This section determines the share of Mg replaced by Zn at which the volume per atom of Mg3As2P4 (P-43m) reaches 20.58 Å³, within 0.10 Å³, using PET-MAD-S 1.6 calculations in UPET 0.3.1. Calculations are available only at the settings 0, 33.3, 66.7 and 100 %.

The search begins at 0 %, where the result is 22.01 Å³. The value from the first run, made at the end of the available range, is too high. The search accordingly moves to the settings that remain on one side, beginning with 66.7 %, which gives 20.60 Å³. The target of 20.58 Å³ is thereby met within the tolerance, and the search ends after two runs.